The search concerns which of 9 crystals that contain zirconium has a band gap of 7.307 eV to within 0.100 eV. Candidates are evaluated one by one using PBEsol0 in VASP. The crystal structures had been relaxed beforehand with PBEsol.

Known values of the mean atomic mass are given for all candidates in the following table.

| candidate | structure | mean atomic mass (u) |
|---|---|---|
| ZrTiPb2O6 | P4mm | 65 |
| ZrSiO4 | I4_1/amd | 31 |
| ZrTiPb2O6 | I4mm | 65 |
| ZrHfSi2O8 | I-4m2 | 38 |
| ZrHfSiN4 | I2_12_12_1 | 51 |
| ZrO2 | Pca2_1 | 41 |
| ZrO2 | C2/m | 41 |
| BaZrO3 | cubic perovskite | 55 |
| ZrGeO4 | Cmmm | 38 |

In previous results for crystals that contain zirconium, the mean atomic mass and the band gap tend to move in opposite directions, so a higher mean atomic mass is taken to indicate a smaller band gap when candidates are selected.

Calculation of the first candidate, ZrHfSiN4, gives 3.183 eV.

Since this result is too low, a crystal with a lower mean atomic mass is selected next: ZrSiO4, with 31 u, which gives 7.266 eV.

This result is within the tolerance, so this crystal was identified as the one sought.